We look for the share of Se replaced by Te that gives PbSe (rock salt) a bulk modulus of 43.39 GPa, within 0.40 GPa. Each run is a rev-vdW-DF2 calculation in VASP. Runs were possible at a fixed set of settings only. These were 0, 25, 50, 75 and 100 %.

A first calculation at 100 % gives 41.59 GPa.

A value that is too low at an end of the range leaves just one direction to go. So the search moves to 75 %. This run gives 43.30 GPa. The value is within the tolerance. No further runs are needed.